Search over share of In replaced by Cd for a target lattice parameter c in In4Sb3N (P-4m2)

The question is at which share of In replaced by Cd the lattice parameter c of In4Sb3N (P-4m2) reaches 12.7382 Å, within 0.0200 Å. Calculations with MACE-MPA-0 in MACE answer it. Runs are available only at 0, 6.25, 12.5 and 25 %.

The first run, at 0 %, gives 12.6905 Å. The starting setting was the most extreme one available. Its value fell short of the target. Settings on the far side do not exist, so the search moved the other way. With 6.25 %, the value is 12.7490 Å. This value lies close enough to the target of 12.7382 Å. The search is complete. Interpolation between the runs puts an exact 12.7382 Å at about 5.10 %.